Setting strain along [110] under uniaxial stress so that GaInSb2 (P4/mmm) has the wanted density

Target: a density of 6.496 g/cm³ for GaInSb2 (P4/mmm), with a tolerance of 0.008 g/cm³. The setting to vary is the strain along [110] under uniaxial stress, and the calculations use PET-OMat-S in UPET 0.3.1. The settings available for the runs are 0, +1, +2 and +3 %, and no others.

First setting: 0 %. Result: 6.650 g/cm³. Because stretching a crystal usually lowers its density and the current value is too high, the next setting to try is +2 %. This yields 6.551 g/cm³.

A linear estimate based on the last two runs gives +3.1 %. Next is +3 %, the closest available setting, with a result of 6.498 g/cm³. The result matches the target within the tolerance, so we stop here.